Candidate search for a given density among crystals that contain tin

Among 11 crystals that contain tin, one with a density of 11.8 g/cm³ ± 0.3 g/cm³ is sought. Each candidate is calculated in turn, using PBEsol+D3(BJ) in GPAW.

Candidates and their known mean atomic mass:

```
candidate         structure  mean atomic mass (u)
SnSeS                  P3m1                  76.6
Nb3Sn                 Pm-3n                  99.4
IrSn2              fluorite                 143.2
CsSnI3     cubic perovskite                 126.5
Ti3Sn                 Fm-3m                  65.6
SnO                  P4/nmm                  67.4
Ti3Sn            Cu3Au type                  65.6
SnSe              rock salt                  98.8
SnTe              rock salt                 123.2
SnS2              CdI2 type                  60.9
Pt3Sn            Cu3Au type                 176.0
```

Among crystals that contain tin, a higher mean atomic mass mostly goes with a higher density, according to earlier results. The search uses this.

The first candidate is Pt3Sn, with a density of 18.8 g/cm³. Above target. Nb3Sn, whose mean atomic mass is lower at 99.4 u, gives 9.5 g/cm³. By a linear estimate from the last two results, the target lies at about 118.3 u in mean atomic mass. Next is SnTe (123.2 u): 6.9 g/cm³. Against the rule of thumb, SnTe lies further from the target. So mean atomic mass does not decide alone. The search goes on. Since the result is below the target, IrSn2 is chosen next for its higher mean atomic mass of 143.2 u. Its result is 11.6 g/cm³. This crystal satisfies the search for 11.8 g/cm³. Total: four runs.